Using MACE-MPA-0 in MACE, we calculate the defect formation energy of 10 germanium vacancies one by one until we find a value within 0.2 eV of 4.8 eV.

The outward shifts of the neighbours of the candidates, known from earlier calculations, are as follows:

| candidate | crystal structure | defect | mean outward shift of neighbours (Å) |
|---|---|---|---|
| Si3GeC4 | P3m1 | Ge vacancy, cell of 31 atoms | 0.1 |
| CuIrGeS4 | Imma | Ge vacancy, cell of 27 atoms | −0.1 |
| Ge6SnC | P3m1 | Ge vacancy (site 4 of 6), cell of 31 atoms | −0.3 |
| Si4GeSn3 | P2 | Ge vacancy, cell of 31 atoms | −0.4 |
| Ge | diamond | Ge vacancy, cell of 31 atoms | −0.3 |
| Li2CdGe | Heusler | Ge vacancy, cell of 31 atoms | 0.0 |
| Si5Ge2 | R3m | Ge vacancy (site 3 of 4), cell of 41 atoms | −0.3 |
| Si3Ge2SnC2 | R3m | Ge vacancy (3-fold site), cell of 31 atoms | −0.4 |
| MgGa2GeN4 | I-4 | Ge vacancy, cell of 39 atoms | 0.2 |
| Ti5Ge3O | P6_3/mcm | Ge vacancy, cell of 35 atoms | 0.0 |

For germanium vacancies, previous results indicate that the defect formation energy mostly rises with the outward shift of the neighbours: a larger outward shift of the neighbours tends to mean a higher defect formation energy. The choice of candidate follows this trend.

First up is the Ge vacancy in Li2CdGe, with a calculated defect formation energy of 0.9 eV. The result falls short, so we pick the Ge vacancy in MgGa2GeN4, with a larger outward shift of the neighbours of 0.2 Å. Its result is 8.4 eV. The last two results, joined by a straight line, indicate an outward shift of the neighbours of about 0.1 Å. The next candidate is therefore the Ge vacancy in Si3GeC4, whose outward shift of the neighbours of 0.1 Å is closest, and the calculation gives 4.9 eV. That result is within the tolerance, so this crystal is the one sought.